A density of 6.4 g/cm³, within 0.3 g/cm³, is the target for a search among 13 crystals of two elements. The calculations use mBEEF in VASP, one candidate after another.

For each candidate, the mean atomic mass is already available:

```
candidate           mean atomic mass (u)
CdSe (zinc blende)                 95.69
GaPt (CsCl type)                  132.40
SrO (NiAs type)                    51.81
HgSe (wurtzite)                   139.78
CdS (P6_3mc)                       72.23
Cu3Pd (P6_3/mmc)                   74.26
NbMo (Cmmm)                        94.43
Ti3Ru (Cmcm)                       61.17
AgPd (Pmmn)                       107.15
GeTe (R3m)                        100.11
Nb2C (CdI2 type)                   65.94
Zn2Al3 (P-3m1)                     42.34
TiAl3 (I4/mmm)                     32.20
```

Earlier results for crystals of two elements show that those with a higher mean atomic mass mostly have a higher density. This guides the choice among the candidates. The first candidate is GaPt, with a density of 15.2 g/cm³. This is too high, so the next candidate has a lower mean atomic mass: Zn2Al3, at 42.34 u. It gives 4.1 g/cm³. Drawing a straight line through the last two results gives a mean atomic mass of about 61.00 u. Ti3Ru, with 61.17 u, lies nearest and yields 6.6 g/cm³. With 6.6 g/cm³, Ti3Ru meets the target of 6.4 g/cm³ after three runs.